Worked exercise: searching films with (10-11) faces for a given ionisation energy

Our target is an ionisation energy of 5.96 eV, with a tolerance of 0.10 eV. The candidates are 12 films with (10-11) faces. We compute their ionisation energies one by one with PBEsol in GPAW. For each candidate, the mean nearest-neighbour distance is known from earlier work. We list them here.

| candidate | crystal structure | film | mean nearest-neighbour distance (Å) |
|---|---|---|---|
| Ga2Se3(10-11) | R-3c | 8.0 Å | 2.4769 |
| TiO2(10-11) | P3_121 | 7.8 Å | 1.8092 |
| CaCd2Sb2(10-11) | P-3m1 | 7.1 Å | 2.8426 |
| La2O3(10-11) | P-3m1 | 11.8 Å | 2.2788 |
| Al2S3(10-11) | R-3c | 5.0 Å | 2.2440 |
| BaCd2Sb2(10-11) | P-3m1 | 11.0 Å | 2.9301 |
| Lu2O3(10-11) | P-3m1 | 8.1 Å | 2.1880 |
| B6As(10-11) | R-3m | 9.7 Å | 1.7684 |
| Y2TeO6(10-11) | R-3 | 19.5 Å | 1.9695 |
| AlCoO3(10-11) | R-3 | 7.9 Å | 1.8163 |
| MgGeO3(10-11) | R-3 | 8.2 Å | 1.8672 |
| BaGe3(10-11) | P6_3/mmc | 3.8 Å | 2.7172 |

Earlier results for films with (10-11) faces show a trend. Those with a larger mean nearest-neighbour distance mostly have a lower ionisation energy. We use this to guide the choice. Step 1: calculate CaCd2Sb2(10-11). The result is 4.57 eV. This is too low. So we choose a crystal with a smaller mean nearest-neighbour distance: Ga2Se3(10-11), with 2.4769 Å. It gives 5.77 eV. The result falls short of the target. The next candidate should have a smaller mean nearest-neighbour distance. We take La2O3(10-11), whose mean nearest-neighbour distance is 2.2788 Å, and obtain 2.18 eV. With La2O3(10-11), the search took a step backwards. The mean nearest-neighbour distance is evidently not the only influence. We keep searching. We are below the target. We therefore move to a smaller mean nearest-neighbour distance. The candidate TiO2(10-11) has 1.8092 Å and gives 7.92 eV. The linear estimate gives a mean nearest-neighbour distance of 1.9696 Å. The best match left is Y2TeO6(10-11), at 1.9695 Å. The calculation gives 6.01 eV. The tolerance is met. We have found the crystal after five runs.